This section finds the pressure at which CdGeSn2O4 (Cm) has a volume per atom of 15.047 Å³, within 0.060 Å³. The runs use rev-vdW-DF2 in VASP. The calculations cover only the settings 0, 1.5, 3 and 4.5 GPa.

Starting at 1.5 GPa, the value is 15.445 Å³. The result so far is too high. Since pressure lowers the volume per atom, the next setting is 3 GPa. It gives 15.067 Å³. This is within the tolerance. The search ends here.